Task: pick out, from 11 crystals that contain calcium, one with an elastic constant C33 of 317.2 GPa (within 10.0 GPa). The elastic constant C33 comes from SevenNet-0 runs in SevenNet, one crystal per run. We start from known values. Earlier calculations give the formation energy listed here for each candidate.

| candidate | formation energy (eV/atom) |
|---|---|
| CaIn2SbP (P6_3mc) | -0.482 |
| CaCuS2 (P4/mmm) | -0.964 |
| Ca2SO (P4/mmm) | -2.316 |
| CaCuSe2 (P4/mmm) | -0.869 |
| SrCa6Sn (P4/mmm) | -0.185 |
| CaGeS2 (R-3m) | -1.070 |
| CaCuO2 (P4/mmm) | -1.805 |
| CaMnFeP2 (I-4m2) | -0.832 |
| SrCaTa2O6 (P4/mmm) | -2.836 |
| SrCaCr2Bi4 (P4mm) | -0.214 |
| CaNb2PbO6 (P4/mmm) | -2.344 |

We use a rule from earlier results for crystals that contain calcium. A higher formation energy usually comes with a lower elastic constant C33. This guides the choice. CaCuSe2 comes first. Its elastic constant C33 is 56.7 GPa. Too low. The next candidate should have a lower formation energy. We take SrCaTa2O6 (-2.836 eV/atom), which gives 350.1 GPa. A straight line through the last two results puts the target at a formation energy of about -2.615 eV/atom. Of the candidates left, CaNb2PbO6 comes nearest, at -2.344 eV/atom, and it gave 313.4 GPa. That matches 317.2 GPa. The search ends after three runs.